At which thickness of a film with (10-10) faces does the mean nearest-neighbour distance of Na3P (P6_3/mmc) come to 2.639 Å, within 0.007 Å? We answer this with calculations using r2SCAN in VASP. Runs are possible only at 4.3, 8.5, 12.8 and 17.1 Å, and the search therefore stays within this set.

We begin with a run at 12.8 Å. It gives 2.747 Å. Too high. A single run gives no direction, so we add a run at 8.5 Å, which yields 2.694 Å. The value moves toward the target but falls short, so we go further, to 4.3 Å, and obtain 2.641 Å. With this result inside the tolerance around the target of 2.639 Å, the search concludes after three runs.